### Search for the biaxial strain in the (0001) plane that gives ScGa2InO6 (R3) a target minimum direct gap

At which biaxial strain in the (0001) plane does ScGa2InO6 (R3) have a minimum direct gap of 5.295 eV? A deviation of up to 0.020 eV is accepted. The search uses GLLB-SC calculations run in GPAW. Before these calculations, all structures were relaxed with r2SCAN. Only the settings -1.5, -0.75, 0, +0.75 and +1.5 % are available for runs.

The first run is made at 0 %. It gives 5.203 eV.

The value is too low. A single run cannot show the direction. So a second run is made at −1.5 %, giving 5.348 eV.

By a straight line through the last two points, the target lies near −0.95 %. −0.75 % is the nearest setting available. It yields 5.288 eV.

This lies within the tolerance. The search ends after three runs.